## Finding a crystal with a given longitudinal speed of sound among crystals with the cubic perovskite structure

The goal is a longitudinal speed of sound of 6.803 km/s, within 0.100 km/s. The candidates are 12 crystals with the cubic perovskite structure. We compute them one by one using PBEsol in VASP. From earlier calculations, we already know the mean nearest-neighbour distance of each candidate. Here they are.

```
candidate,mean nearest-neighbour distance (Å)
NaAgF3,2.311
NaTaO3,2.138
KCdF3,2.381
LiMgF3,2.091
SrTiO3,2.109
MgSnO3,2.160
ZrGeO3,2.215
NaCdF3,2.365
BaZrO3,2.264
SrZrO3,2.238
CsGeI3,3.178
BaWO3,2.179
```

Earlier results for crystals with the cubic perovskite structure show a trend. Those with a larger mean nearest-neighbour distance mostly have a lower longitudinal speed of sound. We use this to guide the choice.

1. We calculate CsGeI3 first and get 2.816 km/s.
2. That is too low. So we want a crystal whose mean nearest-neighbour distance is smaller. We take KCdF3, with a mean nearest-neighbour distance of 2.381 Å. It gives 4.774 km/s.
3. Too low. We move to SrTiO3, whose mean nearest-neighbour distance is smaller at 2.109 Å. That gives 8.139 km/s.
4. A linear estimate from the last two points says the mean nearest-neighbour distance should be about 2.217 Å. The closest remaining candidate is ZrGeO3, with 2.215 Å. Its result is 7.167 km/s.
5. The last two results define a straight line. That line reaches the target near a mean nearest-neighbour distance of 2.255 Å. So we take BaZrO3, at 2.264 Å, and get 6.849 km/s.

That result falls inside the tolerance. The search ends here with this crystal, after five runs.